Which of 11 crystals of space group C2/m comes to a density of 5.14 g/cm³, within 0.06 g/cm³, was determined through successive LDA calculations in CP2K, one candidate per run.

The candidates are listed below together with their known mean atomic masses.

```
candidate,mean atomic mass (u)
SiGeSn,73.14
Ga3Tl5,153.88
Y2ScGaN4,43.56
ZnGe2O3,43.11
CrPSe3,63.98
ScInO3,41.55
ZnTe3N,92.44
MnSbSe2I,92.31
Mg6ZnGeSe8,57.23
Ga4GeO8,36.89
As2Se3,77.35
```

For crystals of space group C2/m, earlier calculations indicate that the density is mostly higher where the mean atomic mass is higher. The search made use of this.

The initial candidate, As2Se3, has a calculated density of 5.79 g/cm³. The value being too high, the search turns to CrPSe3, which has a lower mean atomic mass (63.98 u). Its calculated value is 5.14 g/cm³. This crystal is therefore the one that was sought, and the search ended there.